The biaxial strain in the plane normal to [001] required for the band gap of CdS (wurtzite) to reach 1.00 eV, within a tolerance of 0.01 eV, is located by a series of LDA runs in the unnamed code. The accessible settings were limited to -3, -2.4, -1.8, -1.2, -0.6 and 0 %, and no intermediate values were considered.

An initial run at 0 % yields 1.03 eV.

The value from the first run at an extreme setting was found to be too high, which left settings on one side only. -1.2 % was taken next and gave 1.00 eV.

With this value, the target of 1.00 eV is reached within the tolerance after two runs, and the search was stopped.